Here I determine the pressure at which Ba2N (R-3m) reaches a basal-plane product of resistivity and mean free path of 24.6 ×10⁻¹⁶ Ω m², within 0.1 ×10⁻¹⁶ Ω m², by calculation with PBE in VASP. Runs are only possible at 0, 0.5, 1 and 2 GPa.

My first calculation is at 1 GPa, and the result is 23.7 ×10⁻¹⁶ Ω m². The value is below the target. To learn which direction raises it, I run a second point at 2 GPa and get 22.4 ×10⁻¹⁶ Ω m². I draw a straight line through the last two results. It meets the target near 0.31 GPa, so I run at 0.5 GPa, the closest setting, and get 24.6 ×10⁻¹⁶ Ω m². This is within the tolerance, so the search ends here after three runs.

Here is the full list of runs, kept in the order I ran them.

| pressure (GPa) | basal-plane product of resistivity and mean free path (×10⁻¹⁶ Ω m²) |
|---|---|
| 1 | 23.7 |
| 2 | 22.4 |
| 0.5 | 24.6 |